Finding the pressure that gives Ti2MoN3 (Immm) the wanted lattice parameter b

For Ti2MoN3 (Immm), we look for the pressure at which the lattice parameter b comes to 4.2013 Å, allowing 0.0020 Å either way. We use LDA in SIESTA for each calculation. One practical point before we go on: calculations can be done only at 0, 3, 6 and 12 GPa.

At 0 GPa, the first calculation gives 4.2141 Å. The value so far is too high. Since pressure usually shortens the lattice parameters, the next run uses 3 GPa, and it gives 4.2022 Å. This result is within the tolerance, and we are done after two runs.